### Finding the biaxial strain in the (001) plane that gives B2SbAs (P-4m2) a chosen basal-plane lattice thermal conductivity at 300 K

For B2SbAs (P-4m2), the question is at which biaxial strain in the (001) plane the basal-plane lattice thermal conductivity at 300 K reaches 331 W/(m K), within 1 W/(m K). Calculations with PBEsol in VASP answer it one run at a time. It helps to keep in mind that the calculations cover just -2.25, -1.5, -0.75 and 0 %, and nothing beyond these settings.

Starting at 0 %, the calculation returns 320 W/(m K). The first run already used a setting at one end of the available range, and its result came out too low. That leaves only settings on one side to try, so the next run uses −1.5 %. It gives 338 W/(m K). The last two points, joined by a straight line, suggest about −0.92 %. So the next run is at −0.75 %, the nearest setting, with a result of 331 W/(m K). The value now falls within the accepted range around the target, so the search is complete after three runs.

Here are the same runs again, set out in a table in the sequence in which they were done.

```
strain (%),basal-plane lattice thermal conductivity at 300 K (W/(m K))
0,320
-1.5,338
-0.75,331
```